Out of 14 crystals of two elements, which one has a longitudinal speed of sound of 5.470 km/s, within 0.100 km/s? We calculate longitudinal speed of sound one candidate at a time with PET-OMat-S in UPET. Let's start from what we have: the mean nearest-neighbour distance of every candidate, known from earlier calculations.

```
candidate    structure  mean nearest-neighbour distance (Å)
Pt2B              Pnnm                                 2.16
Co4Ir             C2/m                                 2.48
SiGe              Pmma                                 2.41
OsO3         ReO3 type                                 1.89
MnFe3             P2/m                                 2.43
Fe2Co5            C2/m                                 2.47
Ni3Pd           I4/mmm                                 2.57
WSi2            I4/mmm                                 2.61
Nb2C         CdI2 type                                 2.20
AuPd3       Cu3Au type                                 2.82
Ta8Pt           I4/mmm                                 2.85
Y2O3             P-4m2                                 2.27
ThRu2      cubic Laves                                 2.87
Si7Ge            P-4m2                                 2.38
```

In crystals of two elements, the trend from earlier results is that the longitudinal speed of sound is mostly lower where the mean nearest-neighbour distance is larger. We'll let that guide the choice. Starting with SiGe, the result is 6.099 km/s. Too high. Next is Ni3Pd, whose mean nearest-neighbour distance is larger at 2.57 Å, and it gives 5.416 km/s. This one meets the target of 5.470 km/s within the tolerance, which makes it the crystal we were after.